The biaxial strain in the (0001) plane at which Ga2PN (P3m1) reaches the target mean nearest-neighbour distance

The task is to determine the biaxial strain in the (0001) plane that brings the mean nearest-neighbour distance of Ga2PN (P3m1) to 2.0974 Å ± 0.0010 Å, by calculations with PBE in ABINIT. Runs can be performed at -1, 0, +1 and +2 % and at no other settings.

Run one is made at −1 % and gives 2.0830 Å. So far the result is too low. It is known that stretching a crystal usually moves its atoms apart. The search therefore moves to +1 %, which gives 2.0974 Å. The result of 2.0974 Å at +1 % lies within the tolerance. The search ends after two runs.